# Finding a crystal with a chosen minimum direct gap among crystals that contain molybdenum

Which of 9 crystals that contain molybdenum has a minimum direct gap of 1.86 eV, within 0.02 eV? We calculate the minimum direct gap for one candidate at a time. Each run uses HSE06 in VASP 6.6.1. Structure relaxation was done separately, with PBE+D3(BJ). Each candidate comes with a known mean atomic mass. Here are the values.

```
candidate   structure  mean atomic mass (u)
Mo2Te2SeS        P3m1                 93.02
WMo2S6             Cm                 63.12
MoTeSe             Pm                100.84
MoTeS           P-3m1                 85.20
WMoS4              Cm                 68.01
W2Mo2TeSe7       P3m1                103.33
MoTe4Br           P-1                114.38
W3MoTe3Se5         Pm                118.76
W2Mo2Se5S3       P3m1                 87.55
```

Among crystals that contain molybdenum, a higher mean atomic mass mostly goes with a smaller minimum direct gap. This is known from earlier results. It guides the choice of candidates.

We begin with MoTeSe, which gives 1.58 eV. We are below the target. Next is W2Mo2Se5S3, with a lower mean atomic mass of 87.55 u. Its result is 1.55 eV. The value for W2Mo2Se5S3 is further from the target than before. The mean atomic mass alone does not decide the outcome. We keep searching. We are below the target. Next is WMoS4, with a lower mean atomic mass of 68.01 u. Its result is 2.19 eV. The result is above the target. The next candidate should have a higher mean atomic mass. We take MoTeS, whose mean atomic mass is 85.20 u. It gives 1.87 eV. The result is close enough to the target. This crystal is the answer.